### Search over pressure for a specified lattice parameter b of Sr2CrN3 (P-1)

The aim is to establish, by PET-OMat-S calculations in UPET 0.3.1, the pressure at which the lattice parameter b of Sr2CrN3 (P-1) equals 5.925 Å to within 0.010 Å. Only the settings 0, 3, 6 and 12 GPa are available for calculation.

The first run, at 6 GPa, gives 5.873 Å.

With the current result too low, the search moves to 3 GPa, because pressure usually shortens the lattice parameters. The new value is 5.925 Å.

This meets the target of 5.925 Å within tolerance. The search is complete after two runs.